Which of 14 crystals that contain yttrium has an effective hole mass of 1.40 mₑ, within 0.04 mₑ? To answer this, we run PBEsol calculations in CP2K, one candidate at a time. The calculations use crystal structures that we relax beforehand with PBE.

Earlier calculations supply the band gap for all candidates, and I list them here.

```
candidate    structure  band gap (eV)
Y2Sc3GaN6           Cm            0.4
YTlSeO            Pmm2            0.4
Y2Sc3AlN6           C2            0.4
Y2SO2            P-3m1            2.8
LaYSc2O6           R32            3.9
YNbO4            P-4m2            1.6
LaYAl2O6         I-42m            3.5
YSc3Al2N6           C2            0.4
Y4Sc2AlInN8         Pm            0.5
YAlN2             C2/m            1.9
YAl3B2N6          P3m1            2.2
Y2ScAlN4         P-42m            0.8
YSc2AlN4         I-4m2            0.3
LaYCr2O6            R3            1.5
```

Earlier results show a trend for crystals that contain yttrium. When their band gap is larger, their effective hole mass is mostly larger as well, so I let this guide the choice.

We begin the search with YTlSeO. Its effective hole mass comes out as 0.50 mₑ.

This is below the target, so we pick a crystal with a larger band gap next: YNbO4, with a band gap of 1.6 eV. It gives 1.40 mₑ.

That is close enough to 1.40 mₑ, and the search ends with this crystal.